For ZnCdTe2 (P-4m2), a band gap of 0.799 eV is wanted, with a tolerance of 0.006 eV. The biaxial strain in the (001) plane is changed from run to run, and the band gap is calculated each time with LDA in VASP. For this question, the settings at which runs can be carried out are 0, +1.2, +2.4 and +3.6 %, and no others.

First, the calculation is run at +3.6 %, giving 0.719 eV. The first run was made at an end of the range, and the value obtained was too low. Only the settings on one side therefore remain, so +1.2 % is tried next. It gives 0.838 eV. From the last two runs, a straight line gives about +2.0 % for the target. The closest available setting, +2.4 %, is chosen, and 0.802 eV is found. The difference from the target, 0.799 eV, is now within the tolerance, so the search can be ended.